**The mean nearest-neighbour distance of YSc2InN4 (P4mm) and the biaxial strain in the (001) plane that delivers it**

Calculations with PBEsol, run in VASP 6.6.1, are used to find the biaxial strain in the (001) plane that brings the mean nearest-neighbour distance of YSc2InN4 (P4mm) to 2.210 Å, allowing 0.001 Å either way. Only certain settings are open to the calculations here, namely -2.25, -1.5, -0.75 and 0 %.

We begin at 0 %, which yields 2.228 Å. At this point the value is too high. It is well established that stretching a crystal usually moves its atoms apart, so -0.75 % is the sensible next step. It gives 2.224 Å.

We are heading the right way but have not gone far enough, so -1.5 % comes next. It gives 2.217 Å. The linear estimate from the two latest runs is about -2.25 %. Running at -2.25 %, the nearest possible setting, gives 2.209 Å. The result is within the tolerance, so the search finishes after four runs.